# Biaxial strain in the (0001) plane as a means of setting the volume per atom of WSeS (P3m1)

Using VASP 6.6.1 with PBE+D3(BJ), we determine the biaxial strain in the (0001) plane at which the volume per atom of WSeS (P3m1) comes to 18.615 Å³, allowing a tolerance of 0.040 Å³. Runs are limited to 0, +0.8, +1.6 and +2.4 %, and no intermediate settings are available.

At +1.6 %, the starting point, the result is 19.085 Å³. Physically, stretching a crystal usually gives it more volume. As the value so far is too high, the next run was made with 0 %, which yields 18.592 Å³. The deviation from the target is now within the tolerance. In all, two runs were made. From an interpolation between the runs, exactly 18.615 Å³ would lie near +0.075 %.